The task is to find the share of Ge replaced by Si that gives Ge3N4 (I-43d) a lattice parameter a of 6.8845 Å. The result may differ from the target by 0.0200 Å. Each run uses PBE in VASP. The only settings that can be computed are 0, 16.7, 50, 83.3 and 100 %.

The first setting tried is 83.3 %. The calculation gives 6.5522 Å. The first value lies below the target. One run cannot tell which way to move. A second run at 50 % gives 6.6805 Å. The last step went the right way but not far enough. The next run is at 16.7 %, further on. It gives 6.8094 Å. The last step moved toward the target but fell short. So the next setting is 0 %, further along. The result is 6.8737 Å. The result lies within the tolerance. The search took four runs in total.